**Finding the biaxial strain in the (0001) plane that gives Y2C (R-3m) the wanted density of states near the Fermi level**

This entry searches for the biaxial strain in the (0001) plane at which the density of states near the Fermi level of Y2C (R-3m) is 0.86 states/eV per atom, allowing 0.01 states/eV per atom. PBE calculations in SIESTA 5.4.2 supply the values. The setup allows runs at -3, -2, -1 and 0 %, with no settings in between or beyond these.

I start at -1 %, which gives 0.89 states/eV per atom. That is higher than wanted. A second run at 0 %, to find the direction, gives 0.92 states/eV per atom. The straight line through the two latest points crosses the target at roughly -2.0 %. At -2 %, the nearest setting, the value is 0.86 states/eV per atom. With this result inside the tolerance, the search is complete after three runs.

The runs described so far are listed below in the order in which they were done.

| strain (%) | DOS within 0.2 eV of the Fermi level (states/eV per atom) |
|---|---|
| -1 | 0.89 |
| 0 | 0.92 |
| -2 | 0.86 |